Finding the biaxial strain in the (001) plane that gives MgF2 (rutile) a chosen volume per atom

At which biaxial strain in the (001) plane does the volume per atom of MgF2 (rutile) come to 10.42 Å³, within 0.03 Å³? This is answered with r2SCAN+D3(BJ) in VASP. Runs are available only at -3, -2, -1 and 0 %.

Starting at 0 %, the value is 10.62 Å³.
The result so far is too high. Since stretching a crystal usually gives it more volume, the next setting is −1 %. It gives 10.48 Å³.
The direction was right, but the step was too small. A run further on, at −3 %, gives 10.21 Å³.
The runs at −3 % and −1 % lie on either side of the target. The next one is at −2 %, between them. The result is 10.34 Å³.
Neither −2 % nor −1 % reaches 10.42 Å³ within the tolerance, though the target lies between their results. These two settings are neighbours, so no setting fits. Of the two, −1 % is closer, with 10.48 Å³. A straight line through both results meets the target near −1.4 %.